For GaAl3N4 (Pm) I wanted the biaxial strain in the (001) plane at which the volume per atom reaches 11.03 Å³, within 0.02 Å³. I searched for it with PBEsol calculations in VASP 6.6.1. The settings are limited to 0, +0.75, +1.5 and +2.25 %, so any run has to use one of them.

I began with a run at 0 % and got 10.69 Å³. The value so far is too low. Since stretching a crystal usually gives it more volume, I moved to +1.5 %, which gave 10.91 Å³. Drawing a straight line through the last two results, I expected the target near +2.32 %. The closest setting I could use was +2.25 %, which gave 11.02 Å³. Since this lies within the tolerance, no further runs were needed. The search took three runs in total.